### Screening crystals that contain niobium for a particular formation energy

Here, 14 crystals that contain niobium are candidates for a formation energy of -2.88 eV/atom, with a tolerance of 0.10 eV/atom. Their formation energies are calculated singly with LDA, run in SIESTA, until one fits. Previous calculations have established the mean nearest-neighbour distance of all the candidates, which are summarised in the table below.

```
candidate,structure,mean nearest-neighbour distance (Å)
NbRhIr2,P4/mmm,2.72
Nb3CN2,P-6m2,2.21
Nb2O5,Pbam,1.85
NbVSiC,R3m,2.20
TiNbSi2,Cmmm,2.55
HfNbO4,I4_1/amd,2.14
TiTaNbN3,C2/c,2.12
Hf2Ti2NbN5,Cm,2.13
Hf4TiNbN6,P3m1,2.20
SrNb2PbO6,Fm-3m,2.17
NbBi2SbI2,P-6m2,3.06
Sc2HfNbAg4,Pmm2,2.84
NbVS4,P-6m2,2.39
NbWO4,Cmmm,1.98
```

The choice of candidates is guided by a trend seen in earlier results for crystals that contain niobium, in which a larger mean nearest-neighbour distance is mostly accompanied by a higher formation energy.

The first calculation, for NbRhIr2, yields -0.62 eV/atom. Since the value is too high, the next candidate should have a smaller mean nearest-neighbour distance. NbWO4, with 1.98 Å, gives -2.66 eV/atom. A linear estimate from the last two results gives a mean nearest-neighbour distance of about 1.90 Å. Nb2O5 is nearest among those left. Its mean nearest-neighbour distance is 1.85 Å, and it gives -2.92 eV/atom. That matches the target of -2.88 eV/atom, so this crystal is the one being looked for.